Goal: the biaxial strain in the (010) plane at which the minimum direct gap of Al2Ga2SbAs2P (Aem2) reaches 1.135 eV, within 0.040 eV. Calculations with r2SCAN in VASP answer this. Only the settings -4.5, -3, -1.5 and 0 % are available for runs.

Run 1 at -1.5 % gives 0.991 eV. Too low. One point gives no direction, so the second run is at -3 %, giving 0.688 eV. Wrong direction. We switch to the other side, 0 %, and get 1.161 eV. The result meets the target of 1.135 eV within tolerance, and the search is complete.